**Searching among crystals of two elements for a target mean nearest-neighbour distance**

The aim is to find which of 10 crystals of two elements has a mean nearest-neighbour distance of 1.88 Å within 0.04 Å. Calculations with revPBE in Quantum ESPRESSO treat the candidates one after the other. We list the known mean atomic mass of the candidates below.

```
candidate   structure  mean atomic mass (u)
GaN          wurtzite                    42
TiO2         P4_2/mnm                    27
InN          wurtzite                    64
PdPt           P4/mmm                   151
BN           wurtzite                    12
AlN          wurtzite                    20
TiRh             R-3m                    75
NbC2           P6/mmm                    39
SiC          wurtzite                    20
FePt3      Cu3Au type                   160
```

In earlier results for crystals of two elements, crystals with a higher mean atomic mass mostly show a larger mean nearest-neighbour distance. The search relies on this trend.

1. We start with BN and obtain a mean nearest-neighbour distance of 1.57 Å.
2. A higher mean atomic mass should raise the result, so we calculate GaN, with 42 u, and find 1.98 Å.
3. A straight line through the last two results puts the target at a mean atomic mass of about 35 u. Of the remaining candidates, NbC2 comes closest (39 u) and gives 2.03 Å.
4. Against expectation, the result for NbC2 is further from the target, so the mean atomic mass gives only partial guidance. We keep searching. A lower mean atomic mass should lower the result, so we calculate AlN, with 20 u, and find 1.91 Å.

With this result inside the tolerance, the search identifies this crystal and concludes after four runs.